# Search among crystals of four elements for a target longitudinal speed of sound

This section looks for a longitudinal speed of sound of 5.033 km/s among 12 crystals of four elements, with a tolerance of 0.200 km/s. Calculations use PET-OMAD-S in UPET 0.3.1 and are done one by one.

The mean atomic mass of each candidate is already known. It is listed below.

```
candidate	mean atomic mass (u)
Mg4Ag4Sb3As (P-43m)	81
ScAl2GaN4 (R-3m)	28
Zn4Te2SeS (P3m1)	78
HfTi2VSi8 (Pm)	46
Ti2VCN2 (I4mm)	31
Ti2Ta2VC5 (R-3m)	57
AlGaInAs3 (Imm2)	73
ZnCu2GeSe4 (I-42m)	73
GaAgSnS4 (I-4)	61
Ga5SbAsP3 (R3m)	64
SrCuAuGe2 (I-4m2)	99
YSc4InN6 (Cm)	39
```

Earlier results for crystals of four elements show that those with a higher mean atomic mass mostly have a lower longitudinal speed of sound. This guides the choice.

1. First candidate: HfTi2VSi8. Result: 6.962 km/s.
2. Too high. Next is Ga5SbAsP3, whose mean atomic mass is higher at 64 u. The result is 4.920 km/s.

This crystal is the one that was looked for.